Which biaxial strain in the (001) plane gives ZnIn2Te4 (I-4) a strain normal to the plane of 1.441 %, within 0.100 %? We find out by calculation with PBE in VASP 6.6.1. Only the settings -1.6, -0.8, +0.8 and +1.6 % are open to us.

First run: at +1.6 %, the result is −1.504 %. At this point the value is too low. A known fact helps here: a crystal that is stretched in a plane usually gets thinner across it. It points the search toward +0.8 %. The value for +0.8 % is −0.746 %.

Fitting a straight line to the last two runs gives about −1.51 %. So the next run is at −1.6 %. It gives 1.470 %. The result is close enough to 1.441 %. The search is complete after three runs.